# Tuning the mean nearest-neighbour distance of Mg2Ge (antifluorite) by share of Ge replaced by Sn

Using UPET with PET-OMAD-S, I looked for the share of Ge replaced by Sn at which the mean nearest-neighbour distance of Mg2Ge (antifluorite) came to 2.8320 Å, allowing a deviation of 0.0080 Å. Runs were possible at 0, 25, 50, 75 and 100 % and at no other settings.

At 0 %, the first result was 2.7535 Å.

The result from the first run, made at an end setting, was too low. Because no setting existed past that end, the search could only continue in one direction, and 25 % gave 2.7844 Å.

A straight line through the last two runs reached the target at about 64 %. The nearest available setting was 75 %, which gave 2.8356 Å.

The result was within the tolerance, which ended the search after three runs.